Volume per atom of HgS (zinc blende) as a function of pressure

The aim is to find the pressure at which HgS (zinc blende) has a volume per atom of 24.48 Å³, within 0.20 Å³. The volume per atom is calculated with PBEsol in the unnamed plane-wave code. Calculations are available only at -2, -1, 0, 0.9, 2.1, 4.5, 9, 15, 22.5 and 30 GPa.

We start at 0 GPa, which gives 25.36 Å³. So far the value is too high. The next setting, 15 GPa, is chosen on the side indicated by the fact that pressure lowers the volume per atom, and it gives 21.49 Å³. A straight line through the last two runs reaches the target at about 3.41 GPa. The nearest available setting is 4.5 GPa, which gives 23.79 Å³. Drawing a straight line through the last two results gives about 1.35 GPa for the target. We use 0.9 GPa, the nearest available setting, and obtain 25.00 Å³. A linear estimate from the last two runs places the target near 2.45 GPa. The closest setting that can be run is 2.1 GPa, and it gives 24.56 Å³. With this result inside the tolerance, the search is complete after five runs.